Among 10 elemental crystals, we searched for one with an elastic constant C13 of 72.7 GPa to within 2.0 GPa. Each candidate was calculated in turn with PET-MAD-S 1.6 as implemented in UPET. Earlier calculations provide the volume per atom for every candidate. These values are given in the following table.

| candidate | structure | volume per atom (Å³) |
|---|---|---|
| Fe | hcp | 9.8 |
| Zr | hcp | 23.6 |
| Te | P3_221 | 36.5 |
| In | I4/mmm | 26.0 |
| Ti | P6/mmm | 17.1 |
| Cd | I4/mmm | 22.3 |
| Pb | hcp | 31.3 |
| Si | R-3 | 18.2 |
| Sn | P6_3/mmc | 35.6 |
| Ag | P6_3/mmc | 17.5 |

In earlier results for elemental crystals, crystals whose volume per atom is larger mostly have a lower elastic constant C13. We rely on this trend when selecting candidates. The first candidate was Sn, with an elastic constant C13 of 19.4 GPa. The value was too low. The next candidate, Cd, has a smaller volume per atom of 22.3 Å³, and it gave 39.8 GPa. With the result below the target, we turned to Ti, whose volume per atom of 17.1 Å³ is smaller. It yielded 48.1 GPa. The last result fell short of the target. We therefore moved to a smaller volume per atom and calculated Fe (9.8 Å³), obtaining 144.5 GPa. The search ended without a match. Given the results so far and the rule that guided the search, the wanted crystal should have a volume per atom between 9.8 Å³ and 17.1 Å³. None of the untried candidates falls within this interval. The closest result was that of Ti, at 48.1 GPa.